**Biaxial strain in the (001) plane as a control on the density of Li2PtH6 (Fm-3m)**

For Li2PtH6 (Fm-3m), the question is which biaxial strain in the (001) plane yields a density of 4.869 g/cm³ within 0.010 g/cm³. Calculations with PBEsol, carried out in the unnamed code, provide the answer. It should be kept in mind that the calculations were restricted to 0, +1.2, +2.4 and +3.6 %.

The search opens with a run at 0 %, which gives 4.955 g/cm³. The current value is too high, and the physics offers a clear guide here: stretching a crystal usually lowers its density. Following this, the search turns to +2.4 %, where the value is 4.797 g/cm³. A linear estimate from the last two results places the target near +1.3 %. We therefore run at +1.2 %, the closest available setting, and obtain 4.875 g/cm³. With the result now inside the tolerance, the search ends. It required three runs in all.